### Matching a wanted energy above the bulk among sheets that contain selenium

Among 12 sheets that contain selenium, we seek one whose energy above the bulk is 0.36 J/m², within 0.01 J/m². Calculations with PBE+D3(BJ) in CP2K 2026.2 check the candidates one at a time.

The layer spacing of every candidate is already known from earlier calculations. Here they are.

```
candidate         form  layer spacing (Å)
GaSbTeSe2     2 layers              9.615
GeSeS         2 layers              5.984
Ga2SeS        2 layers              7.668
BiSbSe3       2 layers              9.447
Al2TeSe       3 layers              8.292
GeSnSe4       2 layers              5.883
BiSbTe2Se     3 layers              9.922
Sb4Te4SeS     2 layers              9.742
Sb2Se3        3 layers              9.357
GeSn2Se6      2 layers              5.880
Bi2Sb2Te3Se3  2 layers              9.759
SnSeS         3 layers              5.841
```

Earlier results for sheets that contain selenium show a pattern. Those with a larger layer spacing mostly have a higher energy above the bulk. This guides the choice of the next candidate. We start with Ga2SeS. The result is 0.33 J/m². The result is below the target. We turn to a crystal with a larger layer spacing: Sb2Se3, at 9.357 Å. Its result is 0.45 J/m². Draw a straight line through the last two points. It reaches the target at a layer spacing of roughly 8.090 Å. Al2TeSe, at 8.292 Å, is the closest match left. It gives 0.36 J/m². That matches the target of 0.36 J/m². The search ends here, after three runs.